This section looks for the biaxial strain in the (100) plane at which the density of LuYO3 (Pnma) is 7.75 g/cm³, within 0.02 g/cm³. All runs use MACE-MPA-0 in MACE. Calculations can be carried out only at the following settings: -1.5, 0, +1.5 and +3 %.

At 0 %, the first run gives 7.61 g/cm³. At this stage the value is too low. Given that stretching a crystal usually lowers its density, -1.5 % is the setting to try next, and it gives 7.76 g/cm³. The search is complete, since this value is within the tolerance.